The goal is the pressure that brings the lattice parameter c of In3Ni2Pd (Cmmm) to 4.2681 Å, with a tolerance of 0.0100 Å. The runs use PBEsol in SIESTA. The available runs cover 0, 3, 6 and 12 GPa and no other settings.

We start at 0 GPa and obtain 4.3690 Å. The value so far is too high. Since pressure usually shortens the lattice parameters, the search moves to 3 GPa, which gives 4.3326 Å. The last two runs, joined by a straight line, point to roughly 8.3 GPa. At 6 GPa, the nearest available setting, the result is 4.3028 Å. A straight line through the two latest results meets the target near 9.5 GPa, so the next run uses 12 GPa and returns 4.2455 Å. The target of 4.2681 Å lies between the results for 6 GPa and 12 GPa, which are neighbouring settings, but neither result falls within the tolerance. The closest is 12 GPa, with 4.2455 Å. A straight line between the two results reaches the target at about 9.6 GPa.

The table below lists all runs described above in the order in which they were made.

| pressure (GPa) | c (Å) |
|---|---|
| 0 | 4.3690 |
| 3 | 4.3326 |
| 6 | 4.3028 |
| 12 | 4.2455 |